This entry searches 14 crystals that contain tin for a volume per atom of 24.42 Å³, allowing a deviation of 0.70 Å³. Each candidate is calculated separately with revPBE in the unnamed plane-wave code. The following table gives the mean atomic mass of every candidate, which is available beforehand:

```
candidate      structure  mean atomic mass (u)
SnPb3Se2S2          Pmmm                 120.3
Ge5SnN8               Pm                  42.4
Ba4Zr2SnPbO12     I4/mmm                  62.5
Si2Ge3Sn              Cm                  65.5
SiSn           NiAs type                  73.4
Sn2SeS             Fd-3m                  87.1
MgIn2SnO6          P-6m2                  46.9
Sn2SeS              Imma                  87.1
Si3Sn              P-4m2                  50.7
SiGe4SnN8            R3m                  39.2
InSn           CsCl type                 116.8
Sn2SeS              R-3m                  87.1
Sn2SeS            P4/mmm                  87.1
SnO2            P4_2/nmc                  50.2
```

The selection is guided by a trend found earlier for crystals that contain tin: those with a higher mean atomic mass tend to have a larger volume per atom.

1. Sn2SeS (R-3m) is calculated first and gives 26.98 Å³.
2. Since the value is too high, Si2Ge3Sn is calculated next, its mean atomic mass (65.5 u) being lower. The result is 24.85 Å³.

This crystal therefore meets the requirement, and the search ends.